Tuning the mean nearest-neighbour distance of ZrSnPb2O6 (Pmm2) by biaxial strain in the (001) plane

At which biaxial strain in the (001) plane does ZrSnPb2O6 (Pmm2) have a mean nearest-neighbour distance of 2.093 Å, to within 0.001 Å? We address this with HSE06 calculations in the unnamed plane-wave code. Runs were possible only at the settings -1, 0, +1 and +2 %.

Run one is at 0 %, with a result of 2.098 Å. The value obtained so far is too high. Since stretching a crystal usually moves its atoms apart, the search moves to −1 %. This run gives 2.093 Å. This is close enough to the target value of 2.093 Å. The search therefore ends.